Among 11 manganese-doped crystals that contain carbon, the crystal with a substitution energy of 1.24 eV, within 0.10 eV, was searched for by calculating candidates individually with PET-OMat-S in UPET 0.3.1. The distance to the site's neighbours of each candidate, as obtained in earlier calculations, appears in the table below.

```
candidate  crystal structure                      defect  mean distance to neighbours (Å)
TaVC2               I4_1/amd  Mn-doped, cell of 32 atoms                           2.1226
SiGe6C                  P3m1  Mn-doped, cell of 32 atoms                           2.3570
TiTa3C4                Pm-3m  Mn-doped, cell of 32 atoms                           2.1996
Nb2C               CdI2 type  Mn-doped, cell of 27 atoms                           2.0727
HfTa2C3                P-3m1  Mn-doped, cell of 24 atoms                           2.2017
Ti3VAl2C2               P3m1  Mn-doped, cell of 32 atoms                           1.9988
Hf2TiC3                P-3m1  Mn-doped, cell of 24 atoms                           2.1900
Cr23C6                 Fm-3m  Mn-doped, cell of 29 atoms                           2.0684
TiW2CN2                P-6m2  Mn-doped, cell of 24 atoms                           2.1865
CuCSN                    R3m  Mn-doped, cell of 32 atoms                           1.9694
Fe3C                    Pnma  Mn-doped, cell of 32 atoms                           2.0011
```

Earlier data for manganese-doped crystals that contain carbon suggest that the distance to the site's neighbours and the substitution energy vary together: where the distance to the site's neighbours is larger, the substitution energy is mostly higher as well. The choice of candidates followed this pattern.

The search started with Mn-doped SiGe6C, yielding 1.73 eV. Since the value was too high, Mn-doped HfTa2C3 was calculated next, its distance to the site's neighbours of 2.2017 Å being smaller. The result was 2.40 eV. Against expectation, Mn-doped HfTa2C3 took the value further from the target. The distance to the site's neighbours therefore does not determine the outcome on its own, and the search proceeded. With the result above the target, the search moved to Mn-doped Nb2C, whose distance to the site's neighbours is smaller at 2.0727 Å, and obtained 1.26 eV. As the value lies within the tolerance, this is the crystal sought, found after three runs.